GaInSe2 (P-6m2) and biaxial strain in the (0001) plane: a step-by-step search for a wanted minimum direct gap

Suppose we want the minimum direct gap of GaInSe2 (P-6m2) to be 0.68 eV, within 0.03 eV. At which biaxial strain in the (0001) plane does this happen? We find out through calculations with r2SCAN+D3(BJ), run in VASP. Only -1.6, -0.8, 0, +0.8 and +1.6 % are available as settings for the runs, and any answer must be chosen from among them.

Our first calculation, at 0 %, yields 1.01 eV. So far the result is too high. With only one point we do not know which way the setting should move, so a second run at -0.8 % follows, giving 1.17 eV.

A straight line through the last two runs reaches the target at about +1.65 %. The nearest setting available is +1.6 %, and it gives 0.69 eV. The result lies within the tolerance, which means the search is finished. Reaching 0.68 eV took three runs.